I search 15 crystals of space group Amm2 for an effective electron mass of 0.317 mₑ, within 0.030 mₑ, calculating each candidate in turn with PBE in the unnamed code.

The table gives the band gap of each candidate, taken from earlier calculations.

```json
[
  {"candidate": "Mg2ZnHgO4", "band gap (eV)": 0.688},
  {"candidate": "SiPN3", "band gap (eV)": 1.296},
  {"candidate": "MgSiSnO5", "band gap (eV)": 2.171},
  {"candidate": "CsLuTi2O6", "band gap (eV)": 2.808},
  {"candidate": "NaZr2BiO6", "band gap (eV)": 3.268},
  {"candidate": "MgGeSnO5", "band gap (eV)": 1.748},
  {"candidate": "Mg2ZnCdO4", "band gap (eV)": 1.515},
  {"candidate": "Zr2HfSiO8", "band gap (eV)": 3.541},
  {"candidate": "Be3HgO4", "band gap (eV)": 1.244},
  {"candidate": "YScInN3", "band gap (eV)": 1.048},
  {"candidate": "Zn3CdSeS3", "band gap (eV)": 1.013},
  {"candidate": "ZnCd3SeS3", "band gap (eV)": 1.013},
  {"candidate": "YTaPb2O6", "band gap (eV)": 2.841},
  {"candidate": "Ba4ZrHfTi2O12", "band gap (eV)": 2.420},
  {"candidate": "MgZnCd2S4", "band gap (eV)": 1.769}
]
```

Earlier results for crystals of space group Amm2 show that those with a larger band gap mostly have a larger effective electron mass. I use this to choose the next candidate.

1. I start with MgGeSnO5, which gives 0.272 mₑ.
2. The result is below the target. Next is MgSiSnO5, with a larger band gap of 2.171 eV, which gives 0.344 mₑ.

The result lies within the tolerance, so this crystal is the one sought.